At what biaxial strain in the (0001) plane does Sc2GaN3 (P-3m1) have a maximum zone-centre phonon frequency without LO shift of 659.4 cm⁻¹, to within 1.0 cm⁻¹? I find out with calculations in VASP 6.6.1, using PBE. I can only run calculations at the following settings: -2.25, -1.5, -0.75 and 0 %.

Beginning with −0.75 %, I get 640.7 cm⁻¹.

That is too low, and one run does not show which way to go, so I make a second run at 0 %. It gives 631.6 cm⁻¹.

Drawing a straight line through the two latest results, I expect the target at roughly −2.29 %. The nearest setting I can use is −2.25 %. It gives 659.5 cm⁻¹.

The result falls inside the tolerance, and I stop the search at this point.